For 14 crystals that contain selenium, the effective hole mass is computed candidate by candidate with PBEsol in the unnamed plane-wave code until one reaches 0.454 mₑ within 0.020 mₑ.

From earlier calculations, the candidates have the following band gaps:

```
candidate,band gap (eV)
Ca3MgSe4 (Imm2),1.987
Ba3In2Se3O3 (Imm2),0.477
MgCu2SiSe2S2 (Fmm2),1.205
ZnCd3SeS3 (Ima2),0.899
AlAgTeSe (I2_12_12_1),0.960
La2HSe2F (P-6m2),1.630
ZnCu2SiSe2S2 (C2),0.811
Mg2CdSeS2 (Cmc2_1),2.281
LaScSe3 (Pnma),1.178
Cd8Te6SeS (Cm),0.375
Cd4TeSe2S (Pm),0.353
CuAg2Se3C3N3 (Cm),1.644
MgPb2Se2S (Cmc2_1),0.934
Cu8SeO3 (F-43m),0.719
```

The selection is guided by earlier results for crystals that contain selenium: in these, band gap and effective hole mass mostly increase together.

The first calculation, for ZnCd3SeS3, yields 0.278 mₑ.

The value falls short of the target. MgCu2SiSe2S2, whose band gap is larger at 1.205 eV, is calculated next. It gives 0.463 mₑ.

This is the crystal that was sought, and the search ends.